I am searching for the biaxial strain in the (001) plane that brings the density of Au (fcc) to 18.225 g/cm³, within 0.007 g/cm³. Each run is a PBE calculation in VASP. I can only run the calculations at 0, +1.5, +3 and +4.5 %.

The first run, at +4.5 %, gives 18.097 g/cm³.

The current value is too low, and stretching a crystal usually lowers its density. That points me to +1.5 %, which came out at 18.191 g/cm³.

The last two runs, joined by a straight line, point to about +0.4 %. The closest I can take is 0 %, which gives 18.229 g/cm³.

Good enough: the result is within tolerance, and I made three runs in total.